Among 10 crystals that contain calcium, we look for a formation energy of −0.60 eV/atom, within 0.07 eV/atom. One candidate at a time, PBEsol calculations in Quantum ESPRESSO give the formation energy. The table below lists the volume per atom of each candidate from earlier calculations.

```
candidate	structure	volume per atom (Å³)
CaNb2PbO6	P4mm	12.997
CaCdF4	C2/m	13.189
CaMnSeS	R3m	20.614
Ca2ScBiO6	P4/mmm	13.657
Ca2TiGeP4	I-4	22.417
CaCdGe	P-62m	22.133
Ca3Ag3AsP2	P-6	19.604
Ca2Mg2As2IBr	Pmm2	33.843
Cs4Ca4SbAs2P	I4mm	36.759
Ca6SiGeO2	Fm-3m	20.288
```

For crystals that contain calcium, earlier results link a larger volume per atom to a higher formation energy in most cases, and we pick candidates accordingly. We begin with Ca6SiGeO2 and obtain a formation energy of −1.60 eV/atom. The value falls short, and Ca2TiGeP4 (volume per atom 22.417 Å³, which is larger) comes next, giving −0.63 eV/atom. That makes this crystal the one we want, and we stop here.